# Locating a given ionisation energy among films that contain selenium

The question considered is which of 9 films that contain selenium reaches an ionisation energy of 5.213 eV, with a tolerance of 0.050 eV. The ionisation energy is computed candidate by candidate, with PBE in SIESTA. Structural relaxation was carried out separately, with r2SCAN, before the properties were computed. Values of band gap from earlier calculations are available for all candidates and are shown here.

```
candidate        crystal structure    film  band gap (eV)
InCuSeS(010)                    Cc  11.9 Å          0.712
SnPbSe2(11-20)                R-3m   8.7 Å          0.985
BaSe2(010)                    C2/c   4.8 Å          1.295
Zn5Te4Se(11-20)                R3m   8.5 Å          2.029
RbBSe3(001)                 P2_1/c   5.9 Å          1.635
Zn5TeSe2S2(100)               Imm2   4.0 Å          2.332
Zn2SeS(11-20)                 P3m1   9.7 Å          2.557
ZnCdSeS(11-20)                 R3m   6.0 Å          2.071
Cd2HgSeS2(010)                  Cm   4.1 Å          2.034
```

For films that contain selenium, earlier results indicate that band gap and ionisation energy mostly rise together. Candidates with a larger band gap are therefore expected to have a higher ionisation energy.

InCuSeS(010) is taken first. Its ionisation energy comes out as 4.923 eV. This result is too low. A crystal with a larger band gap is therefore next. This is BaSe2(010), with a band gap of 1.295 eV. It gives 5.189 eV. As the result falls within the tolerance, this crystal is the one the search was for.